Using r2SCAN in VASP, we searched for the strain along [100] under uniaxial stress giving a transverse strain of 0.227 % for AlInAs2 (P-4m2), to within 0.040 %. Runs were possible only at -1.6, -0.8, +0.8 and +1.6 %.

We started at +1.6 %, which gave -0.424 %. +0.8 % came next and gave -0.212 %. It was chosen because the value had been too low and a crystal that is stretched in one direction usually shrinks across it. From a straight line through the last two points, the target lay at about -0.86 %. The run at -0.8 %, the nearest setting, gave 0.208 %. The value was within the tolerance, which ended the search.